The aim here is to find the biaxial strain in the (111) plane at which ZnS (zinc blende) attains a volume per atom of 19.493 Å³, to within 0.030 Å³. The answer comes from calculations with PBEsol, run in GPAW. Calculations are available only at the following settings: -1, -0.5, 0, +0.5 and +1 %.

Starting at 0 % gives a value of 19.230 Å³. It is well established that stretching a crystal usually gives it more volume. As the current result was too low, the setting +1 % was the sensible next choice, and it returned 19.491 Å³. The result falls within the tolerance, which concludes the search.